The task is to find, among 11 crystals of space group P31m that contain sulfur, a crystal with a formation energy of -0.968 eV/atom to within 0.030 eV/atom. Each candidate is calculated in turn with PBE in GPAW. For each candidate, the mean atomic mass is already available, as shown in the following table.

| candidate | mean atomic mass (u) |
|---|---|
| Na2LiGa3Se3S3 | 49.6 |
| Cd6Te2SeS3 | 92.1 |
| Ca2Mg2CdCuS6 | 41.4 |
| Pb6Te3SeS2 | 147.4 |
| ZnBe5Cd3Hg3S12 | 59.8 |
| Zn3Hg3TeSe3S2 | 102.2 |
| ZnHg8Te6S3 | 140.7 |
| Zn6Te2SeS3 | 68.6 |
| Hg6Te2SeS3 | 136.2 |
| Na2SO | 23.5 |
| Mg3Cd3TeS5 | 58.2 |

For crystals of space group P31m that contain sulfur, earlier results indicate that the formation energy is mostly higher where the mean atomic mass is higher, and the search made use of this.

Starting with Cd6Te2SeS3, the calculated formation energy is -0.554 eV/atom.

Since the result lies above the target, we turn to a crystal with a lower mean atomic mass, namely Ca2Mg2CdCuS6 (41.4 u), which yields -1.142 eV/atom.

Following a linear estimate of about 56.4 u for the mean atomic mass, we choose Mg3Cd3TeS5, the closest remaining candidate at 58.2 u, and obtain -0.975 eV/atom.

This is the crystal that was sought, and the search ends here.